### Finding the biaxial strain in the (001) plane that gives PdPtSi2 (Pmc2_1) the right density

To settle which biaxial strain in the (001) plane yields a density of 9.636 g/cm³ for PdPtSi2 (Pmc2_1), within 0.020 g/cm³, a series of PET-OMat-S calculations was run in UPET 0.3.1. Because runs can only be performed at 0, +1, +2 and +3 %, the question comes down to choosing among these settings.

At 0 %, the opening run comes out at 9.765 g/cm³. So far the result is too high. Physics offers a guide here: stretching a crystal usually lowers its density. Following that hint, the next run uses +1 % and yields 9.677 g/cm³. That moved in the right direction without quite getting there, and a run further on at +3 % gives 9.495 g/cm³. Since the results at +1 % and +3 % bracket the target, the search moves to +2 %, in between them, and obtains 9.590 g/cm³. Settings +1 % and +2 % sit next to each other in the available range, and the target of 9.636 g/cm³ falls between their results. Neither is close enough to count, however. The best that can be offered is +1 %, which gives 9.677 g/cm³, together with a linear estimate of about +1.5 % for where the target would be reached.